The task is to find the strain along [11-20] under uniaxial stress that gives PtSe2 (CdI2 type) a transverse strain of −0.431 %. The result may differ from the target by 0.060 %. Each run uses r2SCAN+D3(BJ) in VASP 6.6.1. The available settings are limited to -1, -0.5, +0.5 and +1 %.

The first setting tried is +1 %. The calculation gives −0.609 %. At this point the value is too low. The relevant fact is that a crystal that is stretched in one direction usually shrinks across it. This points to +0.5 % as the next setting. The run gives −0.323 %. No available setting meets the target. The results for +0.5 % and +1 % lie on either side of −0.431 %. Both miss the tolerance. The closest is +0.5 %, which gives −0.323 %. Straight-line interpolation puts the target at about +0.69 %.